# Which of the crystals that contain phosphorus has the estimated Vickers hardness we are after

Here is the search for an estimated Vickers hardness of 16.95 GPa, within 0.20 GPa, among 14 crystals that contain phosphorus. Each candidate was calculated in turn with PBEsol in VASP.

Earlier calculations already give the bulk modulus of every candidate, listed below.

```
candidate   structure  bulk modulus (GPa)
Al3As2P        Cmc2_1               77.01
Al5As2P3         Imm2               80.01
AlGa2In3P6       C222               75.16
Al3P2N           Imm2              109.60
GaIn3Sb2P2       Amm2               54.42
Ga5AsP4           I-4               81.78
GaB3P4          P-43m              139.24
Al4GaAs3P2      I-4m2               77.29
AlGaIn3P5         R3m               72.65
Al5As3P2        I-4m2               77.95
In4SbAsP2        Pmm2               56.33
Ga3InP4         I-42m               79.37
Al2PN          Pmc2_1              127.91
Al3AsP2         P-4m2               81.86
```

To choose, I relied on what earlier results show for crystals that contain phosphorus: where the bulk modulus is higher, the estimated Vickers hardness is mostly higher too.

First up was Al5As3P2, with a result of 6.32 GPa.

Too low, so I picked GaB3P4, whose bulk modulus of 139.24 GPa is higher. Its result was 16.98 GPa.

That matches the target of 16.95 GPa, so the search among the crystals ended here after two runs.